The task is to find the pressure at which the density of Sn (Pm-3m) reaches 7.14 g/cm³, to within 0.04 g/cm³. Calculations with optB86b-vdW in VASP are used to answer it. Calculations can only be run at the following settings: 0, 2, 4 and 8 GPa.

The initial run was made at 0 GPa and gave 6.87 g/cm³. It is known that pressure raises the density. As the present value is too low, the next run uses 2 GPa, which returns 7.13 g/cm³. The result is within tolerance of the target of 7.14 g/cm³, and the search closes here.